## Matching a wanted mean nearest-neighbour distance within a set of crystals that contain niobium

Which of 8 crystals that contain niobium has a mean nearest-neighbour distance of 2.53 Å, within 0.02 Å? We calculate the mean nearest-neighbour distance for one candidate at a time, with PBEsol in the unnamed plane-wave code. Each candidate's mean atomic mass is known in advance. It is listed below.

| candidate | structure | mean atomic mass (u) |
|---|---|---|
| HfNbMo2N4 | P4/mmm | 64.9 |
| NbO2 | C2/m | 41.6 |
| ZrTi2NbN4 | P4/mmm | 42.0 |
| NbW3 | P4/mmm | 161.1 |
| Li4NbCu3O8 | C2/m | 27.5 |
| Cs2NbW2SbO12 | C2/m | 57.8 |
| NbAlPC | P3m1 | 40.7 |
| LuNbO4 | P-4m2 | 55.3 |

For crystals that contain niobium, earlier results link mean atomic mass and mean nearest-neighbour distance. Where the mean atomic mass is higher, the mean nearest-neighbour distance is mostly larger too. This helps us pick candidates. First we calculate Li4NbCu3O8. Its mean nearest-neighbour distance is 1.98 Å. The value is below the target. Next comes HfNbMo2N4, whose mean atomic mass is higher at 64.9 u. The result is 2.16 Å. Too low. We need a higher mean atomic mass, so we take NbW3 (161.1 u). It gives 2.75 Å. After three runs, the search stops. The results and the search rule point to a mean atomic mass between 64.9 u and 161.1 u. None of the remaining candidates lies there. The nearest value came from NbW3: 2.75 Å.